Strain along [0001] under uniaxial stress required for a target uniaxial stress in ZrCu2P2 (P-3m1)

At which strain along [0001] under uniaxial stress does the uniaxial stress of ZrCu2P2 (P-3m1) reach -2.2 GPa, within 0.5 GPa? This is answered with PBEsol calculations in VASP 6.6.1. The available settings are limited to -2.4, -1.2, +1.2 and +2.4 %.

Starting at -2.4 %, the calculation gives -4.8 GPa.

The value is too low. Since more stretching needs more tensile stress, the next setting is +1.2 %, which gives 2.3 GPa.

By a linear estimate the target lies at about -1.1 %. The next run is at the nearest available setting, -1.2 %: -2.4 GPa.

The target was -2.2 GPa. This result is within tolerance, and the search stops here.